### Matching the density of Hf3NbC4 (Pm-3m) to a target by changing the pressure

We search for the pressure that brings the density of Hf3NbC4 (Pm-3m) to 11.479 g/cm³ ± 0.030 g/cm³. All runs use PBE in GPAW. Calculations can be done at 0, 4, 8 and 16 GPa only.

The search begins at 4 GPa, which gives 11.655 g/cm³. The current result is too high. It is known that pressure raises the density. This points to 0 GPa, which gives 11.480 g/cm³. This is within the tolerance, so the search ends.